NaCl (rock salt) and share of Cl replaced by Br: a step-by-step search for a wanted refractive index

In this example we want to find the share of Cl replaced by Br at which the refractive index of NaCl (rock salt) comes to 1.709, within 0.006. We answer this with calculations using PBEsol in Quantum ESPRESSO. Only 0, 25, 50, 75 and 100 % are available as settings for the runs, and any answer must be chosen from among them.

We begin with a first run at 50 %, which gives 1.657. The value falls short of the target, but we need a second point to see the trend. At 0 % we obtain 1.603.

A straight line through the last two runs reaches the target at about 98 %. The nearest setting available is 100 %, and it gives 1.713. This is close enough to 1.709 to count as a match, so no further runs are needed. In total we made three runs.